This search looks for the biaxial strain in the (001) plane at which the density of BAs (zinc blende) comes to 5.032 g/cm³, within 0.009 g/cm³. Each run uses PBE in CP2K 2026.2. Only the values 0, +0.75, +1.5 and +2.25 % can be sampled in the calculations.

A first run at 0 % yields 5.086 g/cm³. The value is too high at this point. We moved to +1.5 %, since stretching a crystal usually lowers its density. The new value is 4.971 g/cm³. A straight line through the last two runs reaches the target at about +0.70 %. The nearest available setting is +0.75 %, which gives 5.028 g/cm³. The result is within the tolerance, so the search stops. In total we made three runs.

All runs described above are listed below in the order they were made.

| strain (%) | density (g/cm³) |
|---|---|
| 0 | 5.086 |
| 1.5 | 4.971 |
| 0.75 | 5.028 |